**Matching a desired mean nearest-neighbour distance among crystals that contain tantalum**

One of 10 crystals that contain tantalum is wanted with a mean nearest-neighbour distance of 2.78 Å, within 0.02 Å. Candidates are calculated one at a time with PBE+rVV10L, using VASP 6.6.1.

Each candidate comes with a known mean atomic mass, collected in the table below.

| candidate | mean atomic mass (u) |
|---|---|
| TaNbN2 (Pmm2) | 75.5 |
| Ta2Ni (antifluorite) | 140.2 |
| Ta2Al3Ru3 (Pmmm) | 93.3 |
| TaMoN2 (Pmm2) | 76.2 |
| TiTaW2 (P4/mmm) | 149.1 |
| Ta3Pt5W2 (P4/mmm) | 188.6 |
| TaB2 (P6/mmm) | 67.5 |
| Ta2Mo3 (R-3m) | 129.9 |
| TaS2 (R3m) | 81.7 |
| Ba2TaGaO6 (P4/mmm) | 62.1 |

In earlier calculations on crystals that contain tantalum, a higher mean atomic mass has mostly been accompanied by a larger mean nearest-neighbour distance, which gives the search a sensible direction. The first candidate is TaS2, and its mean nearest-neighbour distance comes out at 2.48 Å. That is too low, so the next candidate should have a higher mean atomic mass: Ta2Mo3, with 129.9 u. It gives 2.75 Å. Following a straight line through the last two points leads to a mean atomic mass of about 135.3 u. The best match left is Ta2Ni, with 140.2 u, and the calculation returns 2.57 Å. Ta2Ni breaks the rule of thumb by moving away from the target, so more than the mean atomic mass must be at work. The search continues nonetheless. Since the value is below the target, the search moves to a crystal with a higher mean atomic mass, namely Ta3Pt5W2 (188.6 u), which gives 2.78 Å. That is within the tolerance, so this crystal is the one the search was looking for, found after four runs.